# Search over biaxial strain in the plane normal to [001] for a chosen pressure of GaAs (zinc blende)

Question: at which biaxial strain in the plane normal to [001] does the pressure of GaAs (zinc blende) reach -1.8 GPa, within 0.2 GPa? I answer it with r2SCAN calculations in the unnamed plane-wave code. Runs are possible at -2.23, -0.84, +0.44, +0.99 and +2.5 % only, so I have to work with those points.

The first setting I try is +0.44 %. Result: -0.4 GPa.

Stretching a crystal lowers the pressure in it. With the current value too high, that points me to +2.5 %, and the run there gives -1.9 GPa. The result matches the target of -1.8 GPa closely enough, so I end the search.